Which of 11 crystals of space group Cm has a density of 5.538 g/cm³, within 0.100 g/cm³? We calculate the density for one candidate at a time with PBE+D3 in CP2K 2026.2.

Below, each candidate appears with its known mean atomic mass.

```
candidate      mean atomic mass (u)
MgZnO2                        30.42
BiSbS3                        85.38
GePb3C2                      119.71
Zn3CdHg2Se6                   98.63
Al5InAs2P4                    43.62
AlGaInAs3                     72.72
Zn3CdHg2S6                    75.17
Al7InSb4As2P2                 62.66
Al2InAs2P                     58.27
Zn3CdHg2Te6                  122.94
Zn3CdHg2O6                    67.14
```

Among crystals of space group Cm, a higher mean atomic mass mostly goes with a higher density, according to earlier results. The search uses this to choose among the candidates. We start with Al7InSb4As2P2, which gives 3.966 g/cm³. Since the value is too low, the next choice is BiSbS3, with a higher mean atomic mass of 85.38 u. The calculation returns 5.587 g/cm³. This crystal is the one the search looks for, so the search ends here.